The task is to identify which of 12 crystals that contain thallium has a minimum direct gap of 4.546 eV within 0.200 eV. Candidates are calculated one after another with rSCAN, using GPAW 26.7.0. Prior to these calculations, all structures had been relaxed with PBEsol. The following table gives the known mean atomic mass of each candidate.

| candidate | structure | mean atomic mass (u) |
|---|---|---|
| AlTlF4 | I4/mcm | 51.23 |
| Cs2ScTlCl6 | Fm-3m | 72.79 |
| InTl2BiF6 | Fm-3m | 84.65 |
| InTlSe2 | I4/mcm | 119.29 |
| TlCuO | Cmcm | 94.64 |
| LiTlSe2 | I-42d | 92.32 |
| Tl3AsS3 | R3m | 112.03 |
| AlTlF4 | C2/c | 51.23 |
| TlSnF3 | cubic perovskite | 76.02 |
| AlGaTlP3 | Imm2 | 65.67 |
| AlTlF4 | P4/mmm | 51.23 |
| GaInTl2F6 | Fm-3m | 70.73 |

In earlier results for crystals that contain thallium, the mean atomic mass and the minimum direct gap mostly change in opposite directions. This relation, limited to crystals that contain thallium, served as a guide in the search. The search is started with GaInTl2F6, which gives 2.200 eV. A crystal with a lower mean atomic mass is required because the result lies below the target. AlTlF4 (I4/mcm), with a mean atomic mass of 51.23 u, is calculated next and gives 4.603 eV. As this value lies within the tolerance of the target, the search among the crystals was concluded with this candidate.